This section describes a search among 11 crystals that contain calcium for a band gap of 9.0 eV, allowing 0.2 eV. Candidates are calculated one at a time with HSE06@PBE in GPAW. The geometries entering these calculations come from an earlier relaxation with PBE. The mean atomic mass of each candidate is already known and is listed in the table below.

```
candidate            mean atomic mass (u)
Ba7CaZr8O24 (Pm-3m)                    53
SrCaZr2O6 (I-42m)                      41
Ca4BiPO (I4mm)                         59
CaPbF4 (P4/mmm)                        54
Ca4AsPI2 (C2/m)                        65
CaZnI2F2 (R-3m)                        66
Ba2CaMoO6 (Fm-3m)                      51
Ba2CaZr2HfO9 (Amm2)                    55
Ca4CSI2 (C2/m)                         57
SrCa2F6 (Immm)                         31
Ca2Ta2O7 (Fd-3m)                       50
```

We know from earlier results that, within crystals that contain calcium, a higher mean atomic mass usually comes with a smaller band gap, and we let this guide the choice.

The search opens with Ca2Ta2O7, which gives 4.2 eV. Since the value is too low, we choose SrCa2F6, which has a lower mean atomic mass of 31 u. The calculation yields 9.0 eV. This value lies within the tolerance of the target, so this crystal is the one we were looking for.